Among 11 crystals of space group C2/m, one is wanted with an effective hole mass of 1.643 mₑ, give or take 0.100 mₑ. The effective hole mass comes from PBE+D3(BJ) calculations in Quantum ESPRESSO, run for one candidate at a time. The table below lists the minimum direct gap of each candidate, taken from earlier calculations.

| candidate | minimum direct gap (eV) |
|---|---|
| Cd2HgCl6 | 2.7 |
| LiPH2O2 | 5.3 |
| MgZnCl4 | 4.5 |
| Li2P3 | 0.8 |
| CaMgCl4 | 5.1 |
| AlCl3 | 5.2 |
| CuPH2O2 | 1.2 |
| CdHgBr4 | 2.0 |
| AgPH2O2 | 2.7 |
| Li2As3 | 0.5 |
| CaMgH4O4 | 4.1 |

Among crystals of space group C2/m, a larger minimum direct gap has mostly gone with a larger effective hole mass in earlier results. That is a useful guide for picking the next candidate.

A first calculation for Li2P3 yields an effective hole mass of 0.749 mₑ.

To bring the value up, a crystal with a larger minimum direct gap is needed. CdHgBr4, with a minimum direct gap of 2.0 eV, gives 0.972 mₑ.

That is below the target. Next comes Cd2HgCl6, with a larger minimum direct gap of 2.7 eV, and it gives 1.583 mₑ.

This is the crystal that was being looked for, so the search ends here.